### Search among crystals that contain indium for a given minimum direct gap

The aim was to find which of 14 crystals that contain indium had a minimum direct gap of 0.89 eV, within 0.09 eV. The minimum direct gap was calculated with G0W0@PBE in VASP 6.6.1, one candidate at a time. Before these calculations, all structures had been relaxed using PBE.

The candidates and their known values of mean atomic mass were as follows.

```
candidate	structure	mean atomic mass (u)
AlInAsP	R3m	62
AlInCu2O4	P2/m	42
AlIn3As2P2	Pmm2	73
ScGaIn2O6	P-6m2	44
GaIn3O6	R3	51
ScAl2InN4	P2/m	34
Ga3InN4	Pm	48
InP	R-3m	73
In4AsP3	P-43m	78
YInN2	R-3m	58
Ga5InAs3P3	P3m1	65
Sc3InN4	P-6m2	38
Sc2AlInN4	Pmmm	36
ScGaInN3	P3m1	45
```

Earlier results for crystals that contain indium had shown that those with a higher mean atomic mass mostly had a smaller minimum direct gap. This guided the choice of candidates.

The first candidate was Sc2AlInN4, with a minimum direct gap of 1.88 eV. The result exceeded the target, and YInN2, whose mean atomic mass was 58 u, was chosen for its higher mean atomic mass. It gave 2.31 eV. YInN2 did not follow the expected trend. Its result lay further from the target, showing that more than the mean atomic mass mattered, and the search continued from there. Since the value was above the target, the search moved to a higher mean atomic mass with In4AsP3, at 78 u, which gave 0.58 eV. The value lay below the target. AlIn3As2P2, with a lower mean atomic mass of 73 u, was calculated next and gave 0.85 eV. The target was met by AlIn3As2P2, at 0.85 eV, after four runs.